Among 8 crystals of space group P4/nmm that contain sulfur, I wanted to find one with a density of states near the Fermi level of 0.14 states/eV per atom, allowing 0.01 states/eV per atom. Rather than calculating all of them, I computed the density of states near the Fermi level with PBEsol in the unnamed plane-wave code for one candidate after another.

I list here the mean atomic mass of the candidates, a quantity already available for all of them.

\begin{tabular}{lr}
\hline
candidate & mean atomic mass (u) \\
\hline
LaS2 & 67.7 \\
YCrAsS & 62.0 \\
SiSnS & 59.6 \\
LuCrAsS & 83.5 \\
LuS2 & 79.7 \\
TiS & 40.0 \\
LaCrAsS & 74.5 \\
Cd2SeS & 84.0 \\
\hline
\end{tabular}

Earlier results for crystals of space group P4/nmm that contain sulfur show that those with a higher mean atomic mass mostly have a lower density of states near the Fermi level. I use this to guide the choice of the next candidate.

I began with TiS, for which the density of states near the Fermi level comes out as 0.87 states/eV per atom.

This is too high, so I turned to a crystal with a higher mean atomic mass: Cd2SeS, whose mean atomic mass is 84.0 u. It gives 0.15 states/eV per atom.

The search is over: this is the crystal that meets the target of 0.14 states/eV per atom.